Question: which of these 12 sheets that contain niobium reaches a work function of 4.364 eV, within 0.040 eV? We answer it with r2SCAN+D3(BJ) in the unnamed code, one candidate per run. Earlier calculations give the mean nearest-neighbour distance of each candidate. The table lists them.

| candidate | form | mean nearest-neighbour distance (Å) |
|---|---|---|
| ZrHf2Nb2S10 | single layer | 2.506 |
| NbS2 | 3 layers | 2.473 |
| NbW2S6 | single layer | 2.412 |
| Nb2W2MoS10 | 2 layers | 2.411 |
| NbMoS4 | single layer | 2.422 |
| Nb3ReSe8 | 2 layers | 2.559 |
| Nb2PdSe2S4 | single layer | 2.427 |
| NbSnS4 | 2 layers | 2.474 |
| NbSnSeS3 | single layer | 2.476 |
| TiNbSe | 2 layers | 2.649 |
| Ta3NbS8 | 3 layers | 2.465 |
| HfTaNb2S8 | 2 layers | 2.468 |

For sheets that contain niobium, earlier results show that a larger mean nearest-neighbour distance mostly goes with a smaller work function. We use this to pick the next candidate. The first candidate is Nb2PdSe2S4. The calculation gives 5.444 eV. The result is too high, so we go to a larger mean nearest-neighbour distance. The next candidate is Nb3ReSe8 (mean nearest-neighbour distance 2.559 Å). We get 5.368 eV. The value is above the target. So the next crystal should have a larger mean nearest-neighbour distance. TiNbSe has 2.649 Å, and it gives 4.389 eV. This is the crystal we were looking for.